### A crystal with a set net spin moment per atom, chosen from crystals of space group C2/m

The net spin moment per atom of 8 crystals of space group C2/m is calculated one by one with PW91 in SIESTA until one comes within 0.050 μB of 0.262 μB. Earlier calculations give the following mean nearest-neighbour distance for each of the candidates.

```
candidate   mean nearest-neighbour distance (Å)
Li2ZrNiO4                                2.0702
BaMoAs2O8                                1.8529
AlRuSb2O6                                1.9780
Al2CoRh                                  2.5255
Cr3S4                                    2.4089
Sr3CdFe2O6                               2.1364
FeCo                                     2.4472
BaMoP2O8                                 1.7006
```

For crystals of space group C2/m, earlier results indicate that the mean nearest-neighbour distance and the net spin moment per atom tend to rise together: a larger mean nearest-neighbour distance mostly means a larger net spin moment per atom. The choice of candidates follows this.

The first result is that of Sr3CdFe2O6: 0.567 μB. The result lies above the target. The next candidate therefore has a smaller mean nearest-neighbour distance: AlRuSb2O6, at 1.9780 Å, which gives 0.061 μB. A straight line through the last two results puts the target at a mean nearest-neighbour distance of about 2.0409 Å. Of the candidates left, Li2ZrNiO4 comes nearest (2.0702 Å), and it gives 0.250 μB. This matches the target of 0.262 μB, so the search stops with this crystal.